**What strain along [001] under uniaxial stress gives Si9C (Cm) the mean nearest-neighbour distance we want?**

We want the strain along [001] under uniaxial stress at which Si9C (Cm) has a mean nearest-neighbour distance of 2.195 Å, to within 0.001 Å, and we find it with PBE calculations in SIESTA 5.4.2. Results can be obtained for -3.6, -2.4, -1.2 and 0 % and nothing in between.

A first calculation at -2.4 % yields 2.188 Å.

Physics gives a clear hint here, since stretching a crystal usually moves its atoms apart. As the value so far is too low, the next step is -1.2 %, which yields 2.195 Å. This meets the target of 2.195 Å within the tolerance, so no further runs are needed. In all, the search took two runs.